The lattice parameter c of TiAl3 (I4/mmm) should come to 8.54 Å, give or take 0.01 Å. We vary the pressure and compute the lattice parameter c with PBE in GPAW 26.7.0. Calculations exist for 0, 1.5, 3 and 6 GPa and for no other settings.

First run: 0 GPa, giving 8.62 Å.
The current value is too high, and pressure usually shortens the lattice parameters. We therefore try 3 GPa and get 8.54 Å.
This is within the tolerance, so the search ends.